# Screening crystals that contain nitrogen by band gap

Which of 10 crystals that contain nitrogen has a band gap of 2.64 eV, within 0.10 eV? We answer this by calculating the band gap with HSE06@PBE in GPAW 26.7.0, one candidate after the other. The relaxation of the structures was carried out with rev-vdW-DF2, before the calculations reported here.

We already have the mean atomic mass for all candidates, as listed here.

| candidate | mean atomic mass (u) |
|---|---|
| HgPI2N (Amm2) | 100 |
| AlB3P2N2 (Pmm2) | 19 |
| GaB5P2N4 (Cm) | 20 |
| B6PN5 (R32) | 14 |
| GaB3As2N2 (Pmm2) | 35 |
| GaB3PN3 (Pmm2) | 22 |
| GaB3P2N2 (Cm) | 24 |
| AlB4N5 (Cm) | 14 |
| BN (Fmm2) | 12 |
| AlB5N6 (P-62m) | 14 |

Among crystals that contain nitrogen, a higher mean atomic mass has mostly gone with a smaller band gap in earlier results, and the search uses this to choose the next candidate.

First up is BN, with a result of 4.61 eV.

That is too high, so the next candidate has a higher mean atomic mass: GaB3As2N2, with 35 u. It gives 0.72 eV.

Drawing a straight line through the last two results, we expect the target near a mean atomic mass of 24 u. The closest remaining candidate is GaB3P2N2 at 24 u, which gives 1.31 eV.

The target lies above this result, so the search continues with B6PN5, which has a lower mean atomic mass of 14 u. It yields 2.62 eV.

Since this matches 2.64 eV within the tolerance, the search ends with this crystal.